The task is to find, among 11 crystals that contain cadmium, a crystal with a band gap of 2.7 eV, give or take 0.1 eV. Calculations with mBJ, carried out in VASP, are made for one candidate after another. The structures used here were not relaxed with the same method but had been relaxed beforehand with r2SCAN. For each candidate, the mean atomic mass is known in advance, as shown in the following table.

| candidate | structure | mean atomic mass (u) |
|---|---|---|
| Cd6SeS5 | P3m1 | 76.1 |
| MgCd2O3 | P3m1 | 49.5 |
| CdSnAs2 | I-42d | 95.2 |
| Cd2SiO4 | I4/mmm | 45.3 |
| Cd5Se4S | R3m | 91.0 |
| ScInCd2O5 | P6_3/mmc | 51.6 |
| Cd3As2 | P4_2/nmc | 97.4 |
| Mg6ZnCdS8 | P-1 | 36.3 |
| Cd4TeSe3 | P-43m | 101.8 |
| MgZnCd2O4 | P1 | 47.3 |
| CdCoC2O6 | R-3 | 29.1 |

Since earlier results for crystals that contain cadmium show that a higher mean atomic mass mostly goes with a smaller band gap, the mean atomic mass of each candidate serves as a guide in choosing which one to try.

For the first candidate, MgZnCd2O4, the band gap is found to be 2.2 eV.

The result falls short of the target. We therefore choose Mg6ZnCdS8, with its lower mean atomic mass of 36.3 u, and the calculation gives 3.0 eV.

Drawing a straight line through the two latest results, we expect the target near a mean atomic mass of 40.4 u. The closest remaining candidate is Cd2SiO4 (45.3 u), which yields 2.7 eV.

Because this result meets the target of 2.7 eV within the tolerance, this crystal is the one the search was after.